### Strain along [100] under uniaxial stress and the uniaxial stress of ZrSnPb2O6 (Pmm2)

Calculations with r2SCAN in VASP are used to find the strain along [100] under uniaxial stress at which ZrSnPb2O6 (Pmm2) attains a uniaxial stress of 1.38 GPa, to within 0.30 GPa. Calculations are available only at the settings -1.5, -0.75, +0.75 and +1.5 %.

The opening run is made at −0.75 % and gives −1.63 GPa. Physical reasoning fixes the next step. The present value is too low, and more stretching needs more tensile stress, so the search continues with +0.75 %, giving 1.58 GPa. This satisfies the tolerance, which concludes the search. The runs, interpolated, indicate that 1.38 GPa is met exactly at about +0.657 %.